For Al7GaN8 (Cm), the pressure is to be found at which the mean nearest-neighbour distance equals 1.8864 Å to within 0.0010 Å. The question is answered by calculations with PBEsol, using VASP. No settings other than 0, 2.5, 5 and 7.5 GPa were considered in the calculations.

The value obtained in the first run, at 5 GPa, is 1.8791 Å. The next run used 0 GPa, which gave 1.8940 Å. This setting was chosen on the side indicated by physics, since pressure usually brings the atoms closer together and the preceding value was too low. By a linear estimate from the last two runs, the target lies at about 2.6 GPa. The run is made at the nearest available setting, 2.5 GPa, and gives 1.8864 Å. The target 1.8864 Å is thereby reached within the tolerance, and no further runs were made.